# Reaching a chosen density in TiWO4 (Cmmm) by adjusting the strain along [001] under uniaxial stress

At which strain along [001] under uniaxial stress does TiWO4 (Cmmm) attain a density of 7.525 g/cm³, within 0.004 g/cm³? PBEsol calculations in GPAW address this. Runs are available at 0, +1, +2 and +3 % and at no intermediate values.

Starting from 0 %, the result is 7.610 g/cm³. The value so far is too high. Since stretching a crystal usually lowers its density, the next run uses +2 % and gives 7.554 g/cm³.

Linear estimation from the last two points suggests about +3.0 %, so +3 % is run next, yielding 7.528 g/cm³. Agreement with the target of 7.525 g/cm³ is within the tolerance, which concludes the search after three runs.